### The band gap of crystals that contain antimony and a search for a set value

We search 9 crystals that contain antimony for a band gap of 1.020 eV, allowing 0.050 eV. One candidate at a time is calculated with HSE06 in VASP. The geometries are those obtained by relaxing each crystal with r2SCAN+D3(BJ). For all candidates, the mean atomic mass is known in advance:

```
candidate	mean atomic mass (u)
In3SbTe6 (Pm)	123.2
InSbSe3 (C2/m)	94.7
Sb2Te3 (C2/m)	125.3
ScSbTeSe2 (R3m)	90.5
Sb2S3 (C2/m)	67.9
Sb2TeSe2 (R3m)	105.8
Sb4Te3Se2S (Cm)	106.0
ScSbTe2Se (P2_1/m)	100.2
Sb2Se3 (C2/m)	96.1
```

For crystals that contain antimony, earlier results link mean atomic mass and band gap: where the mean atomic mass is higher, the band gap is mostly smaller. This trend guides the choice. The calculation for Sb2TeSe2, the first candidate, gives 0.611 eV. This is too low, so the next candidate has a lower mean atomic mass: InSbSe3, at 94.7 u. It gives 0.000 eV. The result for InSbSe3 moved away from the target, against the rule of thumb. So the mean atomic mass is not all that counts, and the search goes on. To raise the value, you take Sb2S3, with a lower mean atomic mass (67.9 u), and obtain 1.728 eV. This is too high, so the next candidate has a higher mean atomic mass: ScSbTeSe2, at 90.5 u. It gives 1.003 eV. The match is within the tolerance, so the search over crystals is complete.